This search covers 9 crystals with the antifluorite structure. The target maximum zone-centre phonon frequency without LO shift is 288.01 cm⁻¹, with a tolerance of 8.00 cm⁻¹. One candidate at a time is calculated with PBEsol, using GPAW 26.7.0.

The table below gives the mean nearest-neighbour distance for each candidate. These values come from earlier calculations.

```
candidate,mean nearest-neighbour distance (Å)
Al2Pd,2.5523
K2S,3.1681
Rb2Te,3.6514
K2Se,3.2867
Zn2Ge,2.5731
Al2Ni,2.4414
K2Te,3.4937
Li2Te,2.8007
Na2Te,3.1366
```

We use a rule from earlier results for crystals with the antifluorite structure. In these crystals, the maximum zone-centre phonon frequency without LO shift mostly falls as the mean nearest-neighbour distance rises. So a larger mean nearest-neighbour distance points to a lower maximum zone-centre phonon frequency without LO shift.

The first candidate is K2Te. Its maximum zone-centre phonon frequency without LO shift comes out at 111.91 cm⁻¹.

The result is too low. The search moves to a smaller mean nearest-neighbour distance. The next candidate is Zn2Ge, at 2.5731 Å. It yields 169.95 cm⁻¹.

Since the result is too low, the next candidate has a smaller mean nearest-neighbour distance. It is Al2Ni, whose mean nearest-neighbour distance is 2.4414 Å. The calculation gives 317.91 cm⁻¹.

A linear estimate from the last two results points to a mean nearest-neighbour distance of about 2.4680 Å. The closest remaining candidate is Al2Pd, with 2.5523 Å. Its result is 283.64 cm⁻¹.

The value meets the target of 288.01 cm⁻¹. The search ends with this crystal.